## Effect of pressure on the lattice parameter c of MgGeO3 (I4/mcm)

The pressure at which MgGeO3 (I4/mcm) attains a lattice parameter c of 7.3156 Å, within 0.0040 Å, is sought through calculations with SevenNet-l3i5 in SevenNet. Values exist only at 0, 2.5, 5, 7.5 and 10 GPa, with no intermediate settings.

The first run, at 0 GPa, gives 7.3768 Å.

With the current value too high, the search moves to 5 GPa, because pressure usually shortens the lattice parameters. This setting gives 7.3350 Å.

By a straight line through the two latest runs, the target lies at about 7.3 GPa, so 7.5 GPa is next, giving 7.3148 Å.

As this lies within the tolerance, no further runs are needed. The search took three runs.